The task is to find which of 12 crystals that contain tin has a maximum zone-centre phonon frequency without LO shift of 745.9 cm⁻¹, within 20.0 cm⁻¹. We calculate the maximum zone-centre phonon frequency without LO shift for one candidate at a time with MACE-MPA-0 in MACE. Earlier calculations give the mean nearest-neighbour distance for each of the candidates, as listed below.

| candidate | structure | mean nearest-neighbour distance (Å) |
|---|---|---|
| GeSnO4 | Cmmm | 1.9503 |
| Co3Ag3Sn2 | R3m | 2.6234 |
| VSi2SnC2 | P3m1 | 2.0729 |
| GeSn3O8 | R-3 | 1.9934 |
| SiGeSn2Se8 | Imm2 | 2.5453 |
| Si3Ge6Sn | Cm | 2.4331 |
| GeSn3Pb4 | Cm | 2.8096 |
| Ba3CdSn4O12 | Pmm2 | 2.1881 |
| ZnCd2SnO4 | P3m1 | 2.1526 |
| Ge2SnTeSe2 | P3m1 | 2.7928 |
| Ge2SnPb | R3m | 2.6846 |
| Li2ZnSnS4 | I-42m | 2.4028 |

The choice is guided by what earlier results show for crystals that contain tin: where the mean nearest-neighbour distance is larger, the maximum zone-centre phonon frequency without LO shift is mostly lower.

The first candidate is SiGeSn2Se8, and its maximum zone-centre phonon frequency without LO shift comes out as 258.9 cm⁻¹.

To bring the result up, we choose GeSnO4, whose mean nearest-neighbour distance of 1.9503 Å is smaller. Its result is 732.9 cm⁻¹.

GeSnO4 meets the target with 732.9 cm⁻¹, after two runs.